### Step by step: choosing the biaxial strain in the (100) plane for a wanted density in MgZn2O3 (Cm)

The task: find the biaxial strain in the (100) plane at which MgZn2O3 (Cm) has a density of 4.50 g/cm³, give or take 0.01 g/cm³. Calculations with SevenNet-0, run in SevenNet, will answer it. In this tutorial, the only settings we can run are -1.2, 0, +1.2 and +2.4 %.

The first calculation, at 0 %, gives 4.55 g/cm³.

So far the value is too high. Since stretching a crystal usually lowers its density, the next setting should lie on the side this points to, so we try +1.2 %. It gives 4.50 g/cm³.

This result is close enough to the target of 4.50 g/cm³, and the search stops here after two runs.